Here the shear strain between [001] and [100] serves as the setting to be tuned. The goal is a mean nearest-neighbour distance of 2.3470 Å for NiPdSi2 (Pmn2_1), within 0.0006 Å, as calculated with PET-OMat-S in UPET. The available runs cover the settings 0, +1.8, +3.6 and +5.4 %. No other setting can be run.

The initial setting is +1.8 %. It gives 2.3511 Å.

This value is too high. A single run does not show which way to go, so a second run is made at 0 %. It gives 2.3559 Å.

The last two runs suggest, by a linear estimate, a setting of about +3.3 %. The closest available one is +3.6 %. It gives 2.3467 Å.

This result lies within the tolerance, so the search ends here.